A target surface energy among films that contain niobium

Among 12 films that contain niobium, we look for one with a surface energy of 1.27 J/m², within 0.09 J/m². Each candidate is calculated in turn, using MACE-MPA-0+D3(BJ) in MACE. The following table collects the mean nearest-neighbour distance of the candidates, as found in earlier calculations.

| candidate | crystal structure | film | mean nearest-neighbour distance (Å) |
|---|---|---|---|
| NbGaO4(100) | C2/m | 17.9 Å | 1.906 |
| TaNbO5(010) | P2_1/m | 3.8 Å | 1.872 |
| NbFeSb(110) | half-Heusler | 16.8 Å | 2.502 |
| NbAlO4(010) | Pnc2 | 4.6 Å | 1.775 |
| NbSi2BiO8(100) | I-4m2 | 10.3 Å | 1.736 |
| Sc2TaNbO8(001) | Immm | 6.8 Å | 1.986 |
| Li2NbBiO6(11-20) | R-3 | 7.8 Å | 1.958 |
| LiNbO3(11-20) | R3c | 7.7 Å | 1.901 |
| NbP(110) | I4_1md | 7.1 Å | 2.440 |
| TaNbP2(010) | Pc | 9.4 Å | 2.451 |
| NbN(110) | I4_1md | 9.3 Å | 2.172 |
| NbBiO4(010) | P2/c | 17.2 Å | 1.997 |

Earlier results for films that contain niobium show that those with a larger mean nearest-neighbour distance mostly have a higher surface energy. This guides the choice of the next candidate. For the first candidate, NbGaO4(100), the calculation gives 1.38 J/m². To bring the value down, we pick TaNbO5(010), whose mean nearest-neighbour distance of 1.872 Å is smaller. This yields 0.73 J/m². Too low. The next candidate, LiNbO3(11-20), has a larger mean nearest-neighbour distance (1.901 Å) and gives 1.33 J/m². Since the result lies within the tolerance, this is the crystal sought and no further candidates need checking.